Crystals that contain oxygen: locating a crystal with a prescribed maximum zone-centre phonon frequency without LO shift

From 9 crystals that contain oxygen, a crystal with a maximum zone-centre phonon frequency without LO shift of 721 cm⁻¹, within 8 cm⁻¹, was sought. Each candidate was calculated individually with HSE06 in the unnamed plane-wave code. The table below gives the mean nearest-neighbour distance for each candidate, as obtained in previous calculations.

```
candidate	structure	mean nearest-neighbour distance (Å)
BeO	P4_2/mnm	1.6123
SrBi2O6	P-31m	2.1482
Sr6SiGeO2	P4/mmm	2.7270
PdIrO2	R-3m	2.0049
Cd2SnO4	Pbam	2.1225
Ti2N2O	I4/mmm	1.8764
ZnGa2O4	spinel	1.9803
KSrTi2O6	P4/mmm	2.1104
ZrGeO4	I4_1/a	1.8297
```

Earlier results for crystals that contain oxygen showed that those with a larger mean nearest-neighbour distance mostly had a lower maximum zone-centre phonon frequency without LO shift. This guided the choice of candidates.

1. The search began with SrBi2O6, which gave 598 cm⁻¹.
2. Since the value fell short of the target, the next candidate had a smaller mean nearest-neighbour distance. This was Ti2N2O (1.8764 Å), which gave 783 cm⁻¹.
3. A straight line through the last two results placed the target at a mean nearest-neighbour distance of about 1.9675 Å. Of the remaining candidates, ZnGa2O4 came closest (1.9803 Å) and gave 716 cm⁻¹.

At 716 cm⁻¹, the value for ZnGa2O4 satisfied the target.